# Screening crystals with the wurtzite structure for a given minimum direct gap

Which of 10 crystals with the wurtzite structure has a minimum direct gap of 3.2 eV, within 0.1 eV? The minimum direct gap is calculated for one candidate at a time with WC in FLEUR MaX-R8.1. The geometries come from an earlier relaxation with PBE.

Each candidate's mean atomic mass is already available, as listed here.

\begin{tabular}{lr}
\hline
candidate & mean atomic mass (u) \\
\hline
MgTe & 76 \\
MgS & 28 \\
CdS & 72 \\
BN & 12 \\
AlAs & 51 \\
AlN & 20 \\
ZnO & 41 \\
ZnSe & 72 \\
SiGe & 50 \\
InP & 73 \\
\hline
\end{tabular}

The choice of candidate follows a pattern seen earlier for crystals with the wurtzite structure. Where the mean atomic mass is higher, the minimum direct gap is mostly smaller. Starting with ZnO, we obtain a minimum direct gap of 0.6 eV. This is too low, so a crystal with a lower mean atomic mass is next: BN, with 12 u. It gives 8.2 eV. A straight line through the last two results puts the target at a mean atomic mass of about 31 u. Of the remaining candidates, MgS comes nearest, with 28 u, and it gives 3.2 eV. Its value matches the target of 3.2 eV within the tolerance, so this is the crystal the search looked for.